A search among crystals that contain zirconium for a given density

The task is to identify which of 11 crystals that contain zirconium has a density within 0.300 g/cm³ of 11.907 g/cm³, calculating the density with PBEsol in VASP 6.6.1 for one candidate at a time. The mean atomic mass of each candidate is known in advance:

```
candidate,structure,mean atomic mass (u)
ZrHf3Se8,Pmm2,105
Ba2Sr2ZrHf3O12,P4mm,63
KScZr2O6,P4/mmm,36
ZrHf5N6,P-3m1,89
Ba2Zr2V3O12,R-3,42
MgZrTlIr,F-43m,128
ZrSi3O8,Fmm2,25
ZrFe2C,Heusler,54
BaNaZr2O6,P4/mmm,44
Zr2V3Fe,R-3m,65
ZrTiC2,P6_3mc,41
```

Within crystals that contain zirconium, earlier results link a higher mean atomic mass to a higher density in most cases. Candidates are chosen with this in mind.

Candidate 1, Ba2Sr2ZrHf3O12, yields 7.454 g/cm³. That is too low, so a crystal with a higher mean atomic mass comes next: ZrHf3Se8, with a mean atomic mass of 105 u. It gives 7.575 g/cm³. To bring the value up, MgZrTlIr is chosen for its higher mean atomic mass of 128 u. It yields 11.822 g/cm³. The search therefore ends: this is the crystal sought.